## A crystal with a set volume per atom, sought among crystals of 5 elements

Sought: which of 12 crystals of 5 elements has a volume per atom of 14.33 Å³, within 0.50 Å³. The volume per atom is calculated with PET-OMAD-S in UPET, one candidate at a time. Each candidate's mean atomic mass is known from the start. The values are as follows.

| candidate | mean atomic mass (u) |
|---|---|
| KPH2SeO3 (Cm) | 24.9 |
| CdCuAgGeTe4 (I-4) | 108.4 |
| Ti4NbW2MoSi8 (Amm2) | 60.8 |
| ScAl2Ga4SbN8 (I-4m2) | 38.2 |
| Sr3Al6InCd2Sb3 (P31m) | 75.3 |
| AlGa2In3As3P3 (Cm) | 69.0 |
| Al3Ga3Sb2As2P2 (Pm) | 62.1 |
| Sc2Ta2AlGa3Si4 (C2) | 66.7 |
| Mg2CdPI2Cl (P4/mmm) | 68.7 |
| Zn4Cd6Te3SeS6 (P1) | 79.5 |
| CdCu2SnTe2S2 (Fmm2) | 84.7 |
| Mg2Zn2Cd2Se5S (P3m1) | 69.3 |

Earlier results for crystals of 5 elements show that those with a higher mean atomic mass mostly have a larger volume per atom. This was used to guide the choice.

The first candidate is Zn4Cd6Te3SeS6, with a volume per atom of 25.11 Å³. To bring the result down, KPH2SeO3 is calculated next, with a lower mean atomic mass of 24.9 u. It gives 14.80 Å³. The target of 14.33 Å³ is met by this crystal. The search is complete after two runs.